# Setting the biaxial strain in the (001) plane for a target density in MgZn5O6 (Cm)

Which biaxial strain in the (001) plane brings the density of MgZn5O6 (Cm) to 5.147 g/cm³, give or take 0.005 g/cm³? Runs with MACE-MPA-0+D3(BJ) in MACE settle it. The available runs cover -2.25, -1.5, -0.75 and 0 % and nothing in between.

The first run, at 0 %, gives 5.114 g/cm³. It is known that stretching a crystal usually lowers its density. With the current value too low, the search moves to −1.5 % and obtains 5.177 g/cm³. A straight line through the last two runs reaches the target at about −0.79 %. The nearest available setting is −0.75 %, which gives 5.144 g/cm³. This lies close enough to the target to end the search.